Looking for the biaxial strain in the (001) plane that gives TaNbRu2 (P4/mmm) the wanted density of states near the Fermi level

This search looks for the biaxial strain in the (001) plane that brings the density of states near the Fermi level of TaNbRu2 (P4/mmm) to 0.853 states/eV per atom (tolerance 0.005 states/eV per atom). Calculations use rev-vdW-DF2 in CP2K 2026.2. The crystal structures were relaxed beforehand with PBEsol. The available settings are limited to -1.6, -0.8, 0, +0.8 and +1.6 %, and the answer must be sought among these.

We started at 0 % and got 0.868 states/eV per atom.
Above target. A second run at +1.6 % should show the direction. It gives 0.914 states/eV per atom.
Going by a linear estimate, about −0.52 %. The nearest setting is −0.8 %, giving 0.853 states/eV per atom.
That matches 0.853 states/eV per atom within the tolerance. Search finished.

Here are all the runs from above, in the order they were made:

```
strain (%),DOS within 0.2 eV of the Fermi level (states/eV per atom)
0,0.868
1.6,0.914
-0.8,0.853
```